**A search over uniaxial strain along z for a given volume per atom in AlN (wurtzite)**

The question is at which uniaxial strain along z the volume per atom of AlN (wurtzite) reaches 10.53 Å³, to within 0.02 Å³. We answer it by calculation with LDA in the unnamed code. The calculations are limited to a fixed set of settings, namely 0, +0.6, +1.2, +1.8, +2.4 and +3 %, and no values in between are available.

At +1.2 %, the starting point, the result is 10.33 Å³. The value so far is too low. Since stretching a crystal usually gives it more volume, the next setting should lie on the side this indicates, and so we take +1.8 %, which gives 10.39 Å³. Treating the last two runs as lying on a straight line, the target falls at about +3.20 %. At +3 %, the nearest available setting, we find 10.52 Å³. With this the target of 10.53 Å³ is reached within the tolerance, and the search ends after three runs.